## A target formation energy among crystals of three elements

The search covers 11 crystals of three elements and seeks a formation energy of -0.3687 eV/atom, within 0.0900 eV/atom. Each step is one LDA calculation in SIESTA 5.4.2.

Each candidate's mean nearest-neighbour distance, as found in earlier calculations, is given in the table.

```
candidate             mean nearest-neighbour distance (Å)
LiCdN (half-Heusler)                               2.2736
TiZnCl6 (R-3)                                      2.3367
TiGaSb (Fdd2)                                      2.7166
Ga2Ge2Te5 (R3m)                                    2.7854
SrNi2Ge2 (I4/mmm)                                  2.5023
Hf3Si3N8 (Imm2)                                    1.8624
W2MoO9 (P4/mmm)                                    1.8875
GaIn3Te4 (I422)                                    2.9723
YAgO2 (P6_3/mmc)                                   2.0818
PdSnSb2 (R3m)                                      2.6444
BeHgS2 (P3m1)                                      2.1659
```

The choice uses a trend from earlier results for crystals of three elements: where the mean nearest-neighbour distance is larger, the formation energy is mostly higher. The first candidate is GaIn3Te4. Its formation energy comes out as -0.2257 eV/atom. The value exceeds the target, so the choice moves to a smaller mean nearest-neighbour distance. Ga2Ge2Te5 (2.7854 Å) gives -0.1784 eV/atom. Here the rule of thumb fails: Ga2Ge2Te5 moved the result away from the target. Mean nearest-neighbour distance is not the whole story. The search goes on. Since the value is too high, the next candidate has a smaller mean nearest-neighbour distance: TiGaSb, with 2.7166 Å. Result: -0.3906 eV/atom. This crystal meets the target -0.3687 eV/atom, and the search ends.